## Picking a crystal by minimum direct gap among crystals of three elements

Which of 14 crystals of three elements has a minimum direct gap of 4.3 eV, within 0.2 eV? The minimum direct gap is calculated with r2SCAN in VASP, one candidate at a time. Structures were not relaxed with the method used here but earlier, with PBE.

Known in advance is the mean atomic mass of each candidate, as listed here:

| candidate | structure | mean atomic mass (u) |
|---|---|---|
| TaNbO5 | Imma | 51 |
| Sb4Te5Se | C2/m | 120 |
| KClO3 | Pnma | 25 |
| TaBiO4 | I4_1/amd | 76 |
| Al7Sb4P3 | Imm2 | 55 |
| GeTeO4 | Cmmm | 44 |
| SnSiO4 | I4_1md | 35 |
| BaCd2P2 | P-3m1 | 85 |
| LaH3O3 | P6_3/m | 27 |
| Ba2PbO4 | I4/mmm | 78 |
| ZrTi3O8 | C222 | 30 |
| BaSnO3 | Imma | 61 |
| NbInO4 | Cmmm | 45 |
| Rb2SnF6 | P-3m1 | 45 |

In earlier results for crystals of three elements, crystals with a higher mean atomic mass mostly show a smaller minimum direct gap. That is the rule used here to select candidates.

First, TaBiO4 is calculated, giving 3.8 eV.

Since the result is too low, we pick a crystal with a lower mean atomic mass, namely BaSnO3 (61 u), and get 1.0 eV.

For BaSnO3, the value moved the wrong way. The mean atomic mass alone does not decide the outcome, so we keep going. With the value below the target, KClO3 is chosen for its lower mean atomic mass of 25 u. It yields 6.0 eV.

From a linear estimate based on the last two results, the target lies near a mean atomic mass of 37 u. We take SnSiO4 (35 u) and get 2.8 eV.

Drawing a straight line through the last two results gives a mean atomic mass of about 30 u. The closest remaining candidate is ZrTi3O8, at 30 u, which gives 2.6 eV.

The result for ZrTi3O8 moved away from the target, against the rule of thumb, so mean atomic mass is not all that counts. The search goes on. With the value below the target, LaH3O3 is chosen for its lower mean atomic mass of 27 u. It yields 4.2 eV.

Here the search ends, since this is the crystal we wanted.